Determination of the pressure that yields a prescribed density in Mo5SiB2 (I4/mcm)

For Mo5SiB2 (I4/mcm), the pressure giving a density of 8.800 g/cm³ within 0.010 g/cm³ is searched for, using r2SCAN as implemented in GPAW. The settings considered here are restricted to 0, 2.5, 5, 7.5 and 10 GPa.

Starting at 0 GPa, the calculation gives 8.725 g/cm³. It is known that pressure raises the density. With the current value too low, the calculation was therefore repeated at 2.5 GPa, which yielded 8.802 g/cm³. The result is therefore sufficiently close to the target of 8.800 g/cm³, and no further runs were needed.